### A search over the strain along [11-20] under uniaxial stress for the Fermi velocity of PtSn (NiAs type)

The Fermi velocity of PtSn (NiAs type) depends on the strain along [11-20] under uniaxial stress, and the task is to find the setting at which it equals 10.118 ×10⁵ m/s within 0.006 ×10⁵ m/s. All calculations use r2SCAN in the unnamed plane-wave code. Structural relaxation had been carried out with PBE before the properties were calculated. It should be kept in mind that the runs are restricted to the settings -2, -1, 0, +1 and +2 %.

As a starting point, a run at -2 % yields 10.225 ×10⁵ m/s. The search began at one of the two extreme settings, and the value obtained there was too high. This leaves only the settings on a single side as options, and 0 % was run next. It gave 10.136 ×10⁵ m/s. The direction of the last step was right, but its size was not sufficient. At +1 %, further along, the calculation gives 10.117 ×10⁵ m/s. This is within the tolerance, and the search ends here after three runs. By interpolation between the calculated results, exactly 10.118 ×10⁵ m/s would correspond to a setting of about +0.95 %.